## Pressure at which WO3 (P6/mmm) attains the wanted volume per atom

At which pressure does the volume per atom of WO3 (P6/mmm) come to 14.27 Å³, within 0.07 Å³? This is answered by PBEsol calculations carried out in SIESTA. Calculations can be carried out only at 0, 5, 10 and 20 GPa.

Starting at 20 GPa, the result is 13.66 Å³.

It is known that pressure lowers the volume per atom. With the current value too low, 5 GPa was therefore chosen next, and 14.62 Å³ was obtained.

Linear estimation from the last two runs gives about 10.5 GPa. The run is made at 10 GPa, the closest available, with the result 14.27 Å³.

The target of 14.27 Å³ is thus met within the tolerance, and the search is concluded after three runs.